Searching among crystals that contain molybdenum for a target formation energy

We have 12 crystals that contain molybdenum and want one with a formation energy of -0.9130 eV/atom, give or take 0.0300 eV/atom. The formation energy is calculated with TPSS, using VASP, for one crystal at a time.

The table below lists the mean nearest-neighbour distance of each candidate, taken from earlier calculations.

| candidate | mean nearest-neighbour distance (Å) |
|---|---|
| TaMoN (P4/nmm) | 2.1961 |
| W2MoN3 (P-62c) | 2.1881 |
| Ti2RuMo2 (I4/mmm) | 2.6627 |
| TiMoN2 (P-3m1) | 2.1451 |
| HfMoN2 (P-3m1) | 2.2297 |
| MoN (P6_3mc) | 2.1573 |
| WMo2Si6 (C222) | 2.5562 |
| Ti2TaMo3 (P4/mmm) | 2.7445 |
| TiVIrMo (F-43m) | 2.6553 |
| ZrMoN2 (P-3m1) | 2.2297 |
| TiAl2Mo (Pmmm) | 2.7143 |
| TiMoGe (P3m1) | 2.6256 |

The search is guided by a trend seen in earlier results for crystals that contain molybdenum, where a larger mean nearest-neighbour distance mostly goes with a higher formation energy.

The first candidate is TiMoN2, and its formation energy comes out as -1.0465 eV/atom. That is too low, so we turn to a crystal with a larger mean nearest-neighbour distance: HfMoN2, with 2.2297 Å. It gives -0.9192 eV/atom. This result agrees with -0.9130 eV/atom within the tolerance, and the search ends with this crystal after two runs.